At what biaxial strain in the (100) plane does the Fermi velocity of CoCuAu2 (C2/m) reach 2.731 ×10⁵ m/s, to within 0.010 ×10⁵ m/s? We answer this with calculations using PBEsol in GPAW 26.7.0. The calculations can be carried out only at the following settings: -1, 0, +1 and +2 %.

At 0 % the calculation gives 2.699 ×10⁵ m/s.

This is too low, and a single run cannot tell us which way to go, so a second run is made at -1 %. It gives 2.766 ×10⁵ m/s. Between -1 % and 0 % there are no further settings, and although their results straddle 2.731 ×10⁵ m/s, neither is close enough. We report 0 % as the closest, at 2.699 ×10⁵ m/s. Drawing a straight line between the two results, the target would be met at about -0.5 %.